## A wanted maximum zone-centre phonon frequency without LO shift and where to find it among crystals of two elements

In this example we search 11 crystals of two elements for a maximum zone-centre phonon frequency without LO shift of 170.50 cm⁻¹, allowing 10.00 cm⁻¹, and we calculate the maximum zone-centre phonon frequency without LO shift of one candidate at a time with PET-OMat-S in UPET. For each candidate the mean atomic mass is already known, as the following table shows.

```
candidate   structure  mean atomic mass (u)
La2Mg17          R-3m                  36.4
AgSn2        fluorite                 115.1
Mn3Ni      Cu3Au type                  55.9
Ga3Au           Pm-3n                 101.5
InAu2            Amm2                 169.6
Cr3Ge2          P-6m2                  60.2
Al2Pt          I4/mmm                  83.0
HfN         rock salt                  96.2
Fe3Sb      Cu3Au type                  72.3
TiSi2        fluorite                  34.7
LiF          wurtzite                  13.0
```

Our choice is guided by earlier results for crystals of two elements, in which a higher mean atomic mass mostly went along with a lower maximum zone-centre phonon frequency without LO shift.

For the first candidate, Cr3Ge2, the maximum zone-centre phonon frequency without LO shift comes to 326.56 cm⁻¹. As the last result is too high, we pick AgSn2, whose mean atomic mass of 115.1 u is higher, and find 109.67 cm⁻¹. The straight line through the two most recent results reaches the target at a mean atomic mass of about 99.7 u. Choosing the nearest remaining crystal, Ga3Au with 101.5 u, we find 207.05 cm⁻¹. At this point the search can go no further. The rule we have followed, together with what the calculations have shown, puts the mean atomic mass of the wanted crystal somewhere between 101.5 u and 115.1 u, yet none of the remaining candidates lies there. Of everything computed in the three runs, the value for Ga3Au came closest, at 207.05 cm⁻¹.